**Search among sheets that contain sulfur by ionisation energy**

Among 8 sheets that contain sulfur, the aim is an ionisation energy of 5.9 eV within 0.1 eV. Candidates are calculated one after another with vdW-DF-C09 in SIESTA. Listed below is the mean nearest-neighbour distance for each candidate, as found in earlier calculations.

```
candidate          form  mean nearest-neighbour distance (Å)
Al2Ge2S5   single layer                               2.5222
InS            3 layers                               2.5470
Sn3Se2S4       2 layers                               2.6317
ZrHf2S6        2 layers                               2.5371
WSeS       single layer                               2.4580
In2SeS     single layer                               2.5813
GaS            3 layers                               2.3609
GeS            3 layers                               2.4659
```

Among sheets that contain sulfur, a larger mean nearest-neighbour distance has mostly gone with a higher ionisation energy in earlier results, and the search uses this as a guide.

1. For In2SeS, the first candidate, the result is 6.3 eV.
2. The next candidate, Al2Ge2S5, has a smaller mean nearest-neighbour distance (2.5222 Å), as the last result was too high. It gives 5.4 eV.
3. Next is InS, with a mean nearest-neighbour distance of 2.5470 Å, closest among the remaining candidates to the estimate of 2.5550 Å from a straight line through the last two results. It gives 5.9 eV.

That is close enough to 5.9 eV, so the search stops after three runs.